The task: among 13 crystals of space group Immm, find one with a Fermi velocity of 4.8 ×10⁵ m/s, within 0.4 ×10⁵ m/s. Each candidate is calculated in turn with PBEsol in GPAW 26.7.0. Each candidate has a known volume per atom. These values come from earlier calculations and are listed below.

| candidate | volume per atom (Å³) |
|---|---|
| PdRh2 | 13.9 |
| VPt2 | 14.2 |
| Ni2Pd | 11.9 |
| NiIr2 | 12.9 |
| ReW3 | 15.4 |
| MgAg2 | 17.2 |
| CrNi2 | 10.5 |
| ZnAl2 | 15.7 |
| Pt2W | 15.0 |
| W3Mo | 15.6 |
| TaMo3 | 15.8 |
| Ni2Mo | 11.9 |
| GaBSbAs | 18.1 |

We can use a trend here. Earlier results for crystals of space group Immm show that the Fermi velocity is mostly higher where the volume per atom is larger. This points to the next candidate. First up: Ni2Pd, with a Fermi velocity of 2.5 ×10⁵ m/s. This falls short. A larger volume per atom should help, so NiIr2 is tried. Its volume per atom is 12.9 Å³, its result 3.7 ×10⁵ m/s. Draw a straight line through the last two results. It reaches the target near a volume per atom of 13.8 Å³. The closest remaining candidate is PdRh2 (13.9 Å³), which gives 3.2 ×10⁵ m/s. This goes against the rule of thumb. PdRh2 moved the result away from the target. Other factors matter besides volume per atom. The search continues. Since the value is too low, a larger volume per atom is needed. Pt2W, with 15.0 Å³, gives 5.6 ×10⁵ m/s. Next comes a linear estimate: a volume per atom of about 14.6 Å³. That points to VPt2, whose volume per atom is 14.2 Å³. It gives 4.7 ×10⁵ m/s. This is within the tolerance. It is the crystal we were looking for.